Crystals of space group P-3m1: looking for a suitable minimum direct gap

The question was which of 10 crystals of space group P-3m1 has a minimum direct gap of 0.5 eV, to within 0.1 eV. I calculated the minimum direct gap for one candidate at a time with PBE in Quantum ESPRESSO. I should mention that the crystal structures were relaxed beforehand with PBEsol, not with the method used here.

Here are the candidates with their mean atomic mass, which we already know:

| candidate | mean atomic mass (u) |
|---|---|
| Hf2TiO6 | 55.6 |
| Li2SnN2 | 32.1 |
| Ga2InBiO6 | 55.9 |
| SrCd2As2 | 92.5 |
| Y2O3 | 45.2 |
| LaIn2N3 | 68.4 |
| ScAlN2 | 25.0 |
| Ba3SrBi2O9 | 70.8 |
| La2O3 | 65.2 |
| Al2InN3 | 35.1 |

Among crystals of space group P-3m1, a higher mean atomic mass usually goes with a smaller minimum direct gap, at least in earlier results. That steered which candidates I picked.

First up was LaIn2N3, at 1.0 eV.

Being above the target, this pointed towards a higher mean atomic mass, so I took Ba3SrBi2O9 next, with a mean atomic mass of 70.8 u, and got 0.5 eV.

This crystal fits the target, so no further candidates needed checking.